At which pressure does the mean nearest-neighbour distance of TaNbC2 (R-3m) come to 2.2137 Å, within a tolerance of 0.0006 Å? Calculations with PBEsol, carried out in the unnamed code, are used to answer this. Runs were possible at 0, 1.5, 3 and 6 GPa only, and the discussion below is confined to these settings.

The first calculation, at 0 GPa, gives 2.2172 Å. At 3 GPa, the calculation gives 2.2108 Å. This setting was selected because the preceding value was too high and because pressure usually brings the atoms closer together.

Drawing a straight line through the two most recent results, the target would be met at approximately 1.6 GPa. The calculation is therefore made at 1.5 GPa, the nearest available setting, and gives 2.2140 Å. The result agrees with the target of 2.2137 Å to within the tolerance, so no further runs are required.